We search 11 point defects in crystals that contain silicon for a maximum atomic orbital moment of 0.017 μB, within 0.001 μB, using PBEsol+SOC calculations in VASP 6.6.1, one candidate after another. The crystal structures were relaxed beforehand with HSE06, a different method from the one used for these values. For each candidate, the maximum atomic spin moment was obtained in earlier calculations. The values are collected here.

<table>
<tr><th>candidate</th><th>crystal structure</th><th>defect</th><th>max. spin moment of an atom (μB)</th></tr>
<tr><td>Si2N2O</td><td>Cmc2_1</td><td>Ir-doped, cell of 60 atoms</td><td>0.5</td></tr>
<tr><td>Si3Sn3N8</td><td>C2</td><td>Sn vacancy (site 2 of 2), cell of 27 atoms</td><td>0.5</td></tr>
<tr><td>Cu2SiS3</td><td>Cc</td><td>25% V</td><td>1.1</td></tr>
<tr><td>Lu2Si2O7</td><td>P4_12_12</td><td>Si vacancy, cell of 43 atoms</td><td>0.7</td></tr>
<tr><td>CdSiP2</td><td>I-42d</td><td>Mn-doped, cell of 40 atoms</td><td>4.1</td></tr>
<tr><td>Y2Si2O7</td><td>C2/m</td><td>B-doped, cell of 33 atoms</td><td>0.5</td></tr>
<tr><td>SiGe4SnN8</td><td>I-4</td><td>Ge vacancy, cell of 27 atoms</td><td>0.5</td></tr>
<tr><td>Si3N4</td><td>P31c</td><td>Mg-doped, cell of 28 atoms</td><td>0.4</td></tr>
<tr><td>ZnSiO3</td><td>R3m</td><td>4.76% N</td><td>0.5</td></tr>
<tr><td>Si3Bi2O9</td><td>P6_3/m</td><td>Ti-doped, cell of 28 atoms</td><td>0.8</td></tr>
<tr><td>ZrSiO4</td><td>I4_1/amd</td><td>V-doped, cell of 48 atoms</td><td>1.0</td></tr>
</table>

In earlier results for point defects in crystals that contain silicon, crystals with a larger maximum atomic spin moment mostly show a larger maximum atomic orbital moment. That is the rule used here to select candidates. As a first candidate, the Si vacancy in Lu2Si2O7 gives 0.007 μB. That is too low, so the next candidate should have a larger maximum atomic spin moment: Cu2SiS3 with 25% V, with 1.1 μB. It gives 0.016 μB. Since the result lies within the tolerance, the search is over and this crystal is the one sought.